Target: a density of states near the Fermi level of 1.2 states/eV per atom within 0.1 states/eV per atom. Candidates: 13 films that contain tantalum. Calculations: PBE, the unnamed code, one at a time.

Earlier calculations give the following values of mean nearest-neighbour distance for the candidates.

```
candidate         crystal structure                     film  mean nearest-neighbour distance (Å)
TaMoCN(11-20)                  P3m1                    4.4 Å                                2.102
TaN(11-20)                        –   7 Å, Ta at the surface                                2.150
ZrTa3C4(010)                 P2_1/m                    4.8 Å                                2.179
TaNbC2(10-10)                     –    8 Å, C at the surface                                2.194
TaNb2N3(010)                   Amm2                    5.9 Å                                2.119
Ta4NbC5(100)                   C2/m                   13.7 Å                                2.140
Ta2Pt6Si3Ge(100)                  –   8 Å, Ta at the surface                                2.491
TaCo2(10-10)               P6_3/mmc                   12.4 Å                                2.461
Ta2AsP(010)                    Imm2                    6.8 Å                                2.523
TaW2(10-10)                       –    8 Å, W at the surface                                2.617
TaW3(0001)                     R-3m                    3.7 Å                                2.520
Ta6SiC5(100)                      –  10 Å, Ta at the surface                                2.171
TaWMo(10-10)                      –   8 Å, Mo at the surface                                2.611
```

Among films that contain tantalum, a larger mean nearest-neighbour distance has mostly gone with a higher density of states near the Fermi level in earlier results. The choice of candidate follows this trend.

1. For TaN(11-20), the first candidate, the density of states near the Fermi level is 0.5 states/eV per atom.
2. Since the last result is too low, the next candidate has a larger mean nearest-neighbour distance: TaW3(0001), at 2.520 Å, giving 1.2 states/eV per atom.

1.2 states/eV per atom for TaW3(0001) is within the tolerance. Search finished after two runs.